This search asks which share of Si replaced by Sn gives Si (R-3) a volume per atom of 23.749 Å³, to within 0.600 Å³. Each step is a PBEsol calculation in VASP. Each candidate setting must come from this list: 0, 25, 50, 75 and 100 %.

At 25 %, the calculation returns 20.657 Å³. That is too low, and one run does not show which way to go, so we try 75 %. It gives 27.160 Å³. Fitting a straight line to the last two runs, we expect the target at about 49 %. The run at 50 %, the nearest setting, returns 23.735 Å³. This result lies close enough to the target of 23.749 Å³, and the search ends after three runs.